Identifying a crystal with a specified minimum direct gap among crystals that contain gallium

A search was undertaken among 10 crystals that contain gallium for a minimum direct gap of 2.3 eV, within 0.1 eV. Candidates are treated individually, with PBE in VASP.

The volume per atom of each candidate is known from earlier calculations and is listed below.

```
candidate,volume per atom (Å³)
GaI3O9 (P6_3),15.47
GaIn3P4 (P-43m),24.95
GaHgO2 (Cmmm),18.16
AlGa4N5 (Cm),11.54
TaGaSn2O6 (P4/mmm),12.81
Sc2GaInN4 (R3m),14.29
Y2Al3GaN6 (Cm),13.05
Al2GaF9 (P4/mmm),12.73
Ga4P3N (P-4m2),18.29
Al5Ga2InN8 (P-42m),11.51
```

For crystals that contain gallium, a larger volume per atom has mostly been accompanied by a smaller minimum direct gap in earlier results. This relation is used to direct the search.

The search started from TaGaSn2O6, for which the calculated minimum direct gap is 1.6 eV. Because the result is too low, a candidate with a smaller volume per atom followed, namely Al5Ga2InN8 with 11.51 Å³. The calculated value is 2.4 eV. This crystal is therefore the one sought, and the search is concluded after two runs.